**Which biaxial strain in the (100) plane gives La2Ga5In5Co (I-4m2) the wanted density**

At which biaxial strain in the (100) plane does the density of La2Ga5In5Co (I-4m2) reach 7.001 g/cm³, within 0.008 g/cm³? This is answered with r2SCAN calculations in the unnamed code. Calculations can be carried out only at the following settings: -1, -0.5, 0, +0.5 and +1 %.

The first run, at -0.5 %, gives 7.044 g/cm³. At this stage the value is too high. Given that stretching a crystal usually lowers its density, +0.5 % is the setting to try next, and it gives 6.969 g/cm³. From a linear estimate through the last two runs, the target lies near +0.07 %. The run at 0 %, the closest available, gives 7.005 g/cm³. The search is complete, since this value is within the tolerance.